# Search for a target electron affinity among films with (001) faces

Among 13 films with (001) faces, one with an electron affinity of 2.229 eV within 0.100 eV is sought. Each candidate is calculated separately using HSE06@PBE in GPAW. All structures used here had previously been relaxed with PBEsol.

For each candidate, the band gap is already known from earlier calculations and is shown in the table.

| candidate | crystal structure | film | band gap (eV) |
|---|---|---|---|
| NbAlO4(001) | C2/m | 12.3 Å | 5.333 |
| Zr3Hf3S4O8(001) | – | 8 Å, S at the surface | 3.361 |
| HfO2(001) | P2_1/c | 5.2 Å | 6.162 |
| CsCl(001) | rock salt | 13.8 Å | 5.937 |
| PbI2(001) | rutile | 11.8 Å | 2.460 |
| Al2O3(001) | C2/m | 21.9 Å | 4.708 |
| RuSe2(001) | Pa-3 | 5.9 Å | 1.203 |
| NaClO4(001) | Cmcm | 14.2 Å | 7.574 |
| Ca3In2As4(001) | Pnnm | 8.7 Å | 0.920 |
| Ca3Mo3Se4O8(001) | – | 8 Å, Se at the surface | 2.079 |
| NaLaO2(001) | I4_1/amd | 8.5 Å | 3.302 |
| Cs2AgAuCl4(001) | – | 11 Å, Au at the surface | 2.761 |
| MgS(001) | – | 10 Å, Mg at the surface | 4.010 |

Earlier results for films with (001) faces show that those with a larger band gap mostly have a smaller electron affinity. This was used to guide the choice.

The first calculation is for Al2O3(001) and gives 3.224 eV.

Since the value is too high, the next candidate should have a larger band gap. HfO2(001) (6.162 eV) is chosen and gives 2.223 eV.

This crystal is therefore the one that was looked for.